## How the biaxial strain in the (100) plane sets the density of states near the Fermi level of TiNiSi (Pnma)

At what biaxial strain in the (100) plane does the density of states near the Fermi level of TiNiSi (Pnma) reach 0.534 states/eV per atom, to within 0.004 states/eV per atom? Calculations with PBE in VASP answer the question. Any answer has to come from a short list, since runs are available at -1.5, 0, +1.5 and +3 % and nowhere in between.

The opening run is made at 0 % and returns 0.562 states/eV per atom.

Too high, then. Since one result says nothing about the direction of change, a further run follows at +1.5 %, producing 0.592 states/eV per atom.

Drawing a straight line through the two most recent results puts the target near -1.4 %. We run at -1.5 %, the closest setting on offer, and get 0.537 states/eV per atom.

Close enough to the target of 0.534 states/eV per atom, that result ends the search.

For reference, all the runs are gathered in the table that follows, in the order they were made.

\begin{tabular}{lr}
\hline
strain (\%) & DOS within 0.4 eV of the Fermi level (states/eV per atom) \\
\hline
0 & 0.562 \\
1.5 & 0.592 \\
-1.5 & 0.537 \\
\hline
\end{tabular}